For AuBiCl4 (Cmmm) we ask which pressure gives a mean nearest-neighbour distance of 2.6707 Å within 0.0050 Å. The answer comes from a series of revPBE+D3(BJ) calculations carried out in CP2K. Our choice is restricted to 0, 1.5, 3 and 6 GPa, because these are the only settings at which a run can be done.

At 0 GPa, the starting point, the result is 2.6926 Å.
The value so far is too high. Since pressure usually brings the atoms closer together, the next run uses 1.5 GPa, which gives 2.6728 Å.
With this, we are within the tolerance of the target, and no further runs are needed.